rev-vdW-DF2 calculations in VASP locate the pressure that gives InSe (P6_3/mmc) a minimum optical phonon frequency of 12.5 cm⁻¹, within 0.6 cm⁻¹. The setup permits calculations at 0, 0.5, 1 and 2 GPa and at no other settings.

The search begins at 0 GPa, which gives 10.8 cm⁻¹. Because the first run sits at an end of the range and falls short, the search continues on the one remaining side. Setting 1 GPa follows and yields 15.8 cm⁻¹.

A straight line through the last two runs reaches the target at about 0.34 GPa. The nearest available setting is 0.5 GPa, which gives 12.3 cm⁻¹. The result lies within the tolerance, which ends the search after three runs.

The table below gives the full sequence of runs, in the order in which we made them.

```
pressure (GPa)  min. optical phonon at Γ (cm⁻¹)
0                                          10.8
1                                          15.8
0.5                                        12.3
```